For Cu3Ag3Sn2 (Pmm2), the pressure was sought at which the mean nearest-neighbour distance equalled 2.740 Å to within 0.002 Å. All runs used MACE-MPA-0 in MACE. Runs were restricted to 0, 2.5, 5 and 10 GPa.

The starting point was 0 GPa. The result was 2.783 Å. The last result was too high. The next setting, 2.5 GPa, was chosen on the side indicated by the fact that pressure usually brings the atoms closer together. It gave 2.773 Å.

A linear estimate from the last two results put the target at about 10.8 GPa. The run was made at 10 GPa, the closest setting, and gave 2.740 Å. That value lay within the tolerance, and the search was closed.